The question is at which share of In replaced by Cd the distance to the site's neighbours of In2Hg (I4/mmm) reaches 3.285 Å, within 0.003 Å. Calculations with PBEsol in VASP 6.6.1 answer it. Only the settings 0, 5.56, 10 and 25 % are available for runs.

At 25 %, the first run gives 3.235 Å.

Step one took the extreme setting. The value came out too low. This leaves settings on a single side. 5.56 % is chosen next. The result is 3.284 Å.

This lies within the tolerance. The search ends after two runs.